## Selection among crystals of space group Pm that contain arsenic by minimum direct gap

Objective: identify which of 11 crystals of space group Pm that contain arsenic has a minimum direct gap of 0.525 eV, within 0.040 eV. The minimum direct gap is calculated with PBE in VASP, one candidate at a time.

Known volumes per atom of the candidates, from earlier calculations, are as follows.

```
candidate     volume per atom (Å³)
Al2GaSb2As                  27.877
KLaAl2As2                   32.066
Al2BAsN4                     9.768
AlIn3As3P                   27.109
B3As3N8                     10.032
Al3BAs4                     21.000
Ga8As7P                     23.349
Al12SbAs9P2                 23.560
ScGa2BAs4                   22.305
AlInAsP                     24.914
AlGaIn2As2P2                25.003
```

Among crystals of space group Pm that contain arsenic, volume per atom and minimum direct gap mostly move in opposite directions in earlier results: a larger volume per atom goes with a smaller minimum direct gap. The search uses this. The search starts with ScGa2BAs4, which gives 0.311 eV. Since the value falls short of the target, Al3BAs4 is chosen next for its smaller volume per atom of 21.000 Å³. Result: 0.501 eV. This crystal satisfies the requirement, so no further candidates are checked. Total: two runs.